# Locating a crystal of specified substitution energy among silicon-doped crystals that contain nitrogen

The task is to find, among 12 silicon-doped crystals that contain nitrogen, one with a substitution energy of −1.7 eV to within 0.2 eV. Candidates are calculated one by one with PBE in the unnamed plane-wave code. Earlier calculations give the change in volume per atom of every candidate, as set out in the following table.

\begin{tabular}{lrrr}
\hline
candidate & crystal structure & defect & change in volume (\%) \\
\hline
Al2Ga2AsPN2 & P2 & Si-doped, cell of 32 atoms & 0.341 \\
AlGaInN3 & Cm & Si-doped, cell of 36 atoms & -2.103 \\
Ga6SbAs3PN & Cm & Si-doped, cell of 48 atoms & -0.333 \\
Al3Ga5N8 & P3m1 & Si-doped, cell of 48 atoms & -0.006 \\
YSc5In2N8 & R3m & Si-doped, cell of 48 atoms & 4.398 \\
AlGa5N6 & Cm & Si-doped, cell of 48 atoms & -0.029 \\
Ti4SN4O & Cm & Si-doped, cell of 30 atoms & -9.039 \\
Y2ScAlN4 & R-3m & Si-doped, cell of 32 atoms & 8.356 \\
Y2ScInN4 & I-4m2 & Si-doped, cell of 32 atoms & 4.760 \\
AlGa2N3 & P6\_3mc & Si-doped, cell of 36 atoms & -0.025 \\
GaN & zinc blende & Si-doped, cell of 54 atoms & -0.062 \\
GaInSbN & R3m & Si-doped, cell of 28 atoms & 0.100 \\
\hline
\end{tabular}

In earlier results for silicon-doped crystals that contain nitrogen, those with a larger change in volume per atom have mostly shown a higher substitution energy. The search makes use of this. Starting with Si-doped GaN, one obtains −0.2 eV. The value lies above the target, so Si-doped AlGaInN3, whose change in volume per atom of −2.103 % is smaller, is calculated next, giving −1.6 eV. As the value meets the target of −1.7 eV within the tolerance, the search ends with this crystal.